I looked for the pressure at which GaAlN2 (R-3m) has a volume per atom of 8.673 Å³, allowing 0.020 Å³ either way, and used PET-OMat-S in UPET 0.3.1 for every run. Runs can be done at 0, 3, 6 and 12 GPa and at no other setting.

I began with a run at 0 GPa and got 9.074 Å³. At this point the result was too high. It is known that pressure lowers the volume per atom, and that told me which side to search on. The next setting was 3 GPa, with a result of 8.953 Å³. Drawing a straight line through the last two results, I expected the target near 9.9 GPa. The closest setting I could use was 12 GPa, which gave 8.670 Å³. Since this lies within the tolerance, no further runs were needed. The search took three runs in total.